### Tuning the minimum direct gap of Li2TaNbO6 (R3) by strain along [11-20] under uniaxial stress

For Li2TaNbO6 (R3), we look for the strain along [11-20] under uniaxial stress that gives a minimum direct gap of 3.459 eV within 0.008 eV, using PBEsol calculations in VASP. Runs are possible only at -4.5, -3, -1.5 and 0 %, and the search therefore stays within this set.

Starting at -3 %, we find 3.445 eV.

Too low. A single run gives no direction, so we add a run at -4.5 %, which yields 3.396 eV.

The direction is wrong. We switch to the other side with a run at 0 %, which yields 3.523 eV.

We narrow the range between -3 % and 0 % with a run at -1.5 %. It yields 3.483 eV.

The target of 3.459 eV lies between the results for the neighbouring settings -3 % and -1.5 %, but neither result falls within the tolerance. The closest is -3 % with 3.445 eV. A straight line between the two results reaches the target at about -2.4 %.